The volume per atom of Zn3HgTe2Se2 (Pmm2) was to be brought to 26.637 Å³, within 0.020 Å³, by choice of the biaxial strain in the (001) plane. The runs used PBEsol in GPAW 26.7.0. The set of settings was fixed in advance at -1, -0.5, 0, +0.5 and +1 %, so runs could be made at these values only.

The search began at 0 %, which gave 26.532 Å³. The value so far was too low. Since stretching a crystal usually gives it more volume, the next run used +1 %, which gave 26.724 Å³. A straight line through the last two runs reached the target at about +0.55 %. The nearest setting available, +0.5 %, gave 26.629 Å³. This was within the tolerance, and the search ended after three runs.